The question is which strain along [010] under uniaxial stress gives Ta2SiGe (Pmm2) a maximum zone-centre phonon frequency without LO shift of 369 cm⁻¹, to within 1 cm⁻¹. I answered it with r2SCAN calculations in the unnamed plane-wave code. Runs are only available at 0, +0.5, +1 and +1.5 %.

First run at 0 %, result 372 cm⁻¹. The value from the first run, at the edge of the available settings, is too high. That leaves one direction only, and +1 % gives 366 cm⁻¹. Drawing a straight line through the last two results gives about +0.50 %. At +0.5 %, the closest setting, the result is 369 cm⁻¹. That is close enough, so the search stops after three runs.